## Identifying a crystal with a prescribed longitudinal speed of sound among crystals of space group P4/mmm

To find a crystal among 11 crystals of space group P4/mmm whose longitudinal speed of sound equals 7.5 km/s within 0.2 km/s, we calculated the longitudinal speed of sound candidate by candidate using PBEsol in CP2K 2026.2. The known values of the mean atomic mass for the candidates are collected in the following table.

| candidate | mean atomic mass (u) |
|---|---|
| LiSb | 64.35 |
| TiAl | 37.42 |
| TaPt | 188.01 |
| ZrAg | 99.55 |
| ScAlP2 | 33.47 |
| CuGeTeSe | 85.69 |
| ScAlSb2 | 78.86 |
| GaInN2 | 53.14 |
| Pb2SeS | 131.36 |
| BaTaPO2 | 76.25 |
| GeSnTeSe | 99.48 |

For crystals of space group P4/mmm, a higher mean atomic mass has mostly been found alongside a lower longitudinal speed of sound in earlier results, which informed the order in which candidates were examined.

For the first candidate, Pb2SeS, we obtain a longitudinal speed of sound of 3.5 km/s. As the value lies below the target, the search continued with ScAlP2, which has a lower mean atomic mass of 33.47 u and gives 7.5 km/s. This crystal is therefore the one sought, and the search ended after two runs.